Finding the biaxial strain in the (001) plane that gives GeO2 (rutile) a wanted density

At which biaxial strain in the (001) plane does the density of GeO2 (rutile) reach 6.20 g/cm³, within 0.01 g/cm³? To answer this, calculations with rigid-ion Morse in LAMMPS are run at several settings. The calculations, however, can only be carried out at -0.5, 0, +0.5 and +1 %, and at no other settings.

Starting at 0 %, we obtain 6.16 g/cm³.

The result up to this point is too low. It is known that stretching a crystal usually lowers its density, so the setting has to be shifted accordingly, and with -0.5 % the calculation gives 6.20 g/cm³. Since this is within the tolerance, no further runs are needed, and the search ends after two runs.